Problem: find the pressure at which the lattice parameter c of W4TeSe4S3 (P3m1) reaches 25.240 Å within 0.030 Å. The lattice parameter c is calculated with PET-OMat-S+D3(BJ) in UPET. The set of permitted settings is restricted to 0, 0.5, 1, 1.5 and 2 GPa.

Run 1: at 0 GPa, result 25.587 Å. The current result is too high, and pressure usually shortens the lattice parameters. The search therefore moves to 1 GPa. Result: 25.254 Å. The deviation from 25.240 Å is within the tolerance. The search is complete after two runs.